The question is which pressure gives Sr2ZrTiO6 (P4/mmm) a mean nearest-neighbour distance of 2.1217 Å, within 0.0010 Å. It is answered by calculations with PBEsol, carried out in Quantum ESPRESSO. Calculations are available only at the following settings: 0, 2, 4 and 6 GPa.

The search begins at 0 GPa, which gives 2.1377 Å. It is known that pressure usually brings the atoms closer together. With the current value too high, the next run therefore uses 2 GPa and returns 2.1297 Å. On a straight line through the two latest runs, the target falls at about 4.0 GPa. At 4 GPa, the nearest setting, the value is 2.1221 Å. That is close enough to 2.1217 Å, and no further runs are made. In total three runs were needed.